For AlSb (wurtzite), we look for the biaxial strain in the (0001) plane giving a minimum direct gap of 1.303 eV, accepting results within 0.020 eV. The calculations use r2SCAN+D3(BJ) in GPAW 26.7.0. All structures were first relaxed with PBEsol and then used unchanged in the calculations. No intermediate settings are available, as runs are limited to -1.5, -0.75, 0, +0.75 and +1.5 %.

The search begins with a run at +1.5 %. The result is 1.164 eV. With the first run at the limit of the range giving too low a value, the remaining settings all lie on one side of it. Of these, +0.75 % is taken next. The result is 1.292 eV. That is within the tolerance of the target value, and no further runs are needed.